We calculate the band gap of TiSiN2O (Cc) with B3LYP in Quantum ESPRESSO 7.5 at several values of the biaxial strain in the (010) plane until it equals 4.19 eV within 0.01 eV. Before these calculations, the structures were relaxed using r2SCAN. Only the settings -1.2, 0, +1.2 and +2.4 % are available for runs.

Start at 0 %, which gives 4.12 eV. The value falls short of the target. A second run at +2.4 %, to find the direction, gives 3.96 eV. The last two runs, joined by a straight line, point to about −1.1 %. At −1.2 %, the closest available, the result is 4.18 eV. This matches 4.19 eV within the tolerance. The search ends after three runs.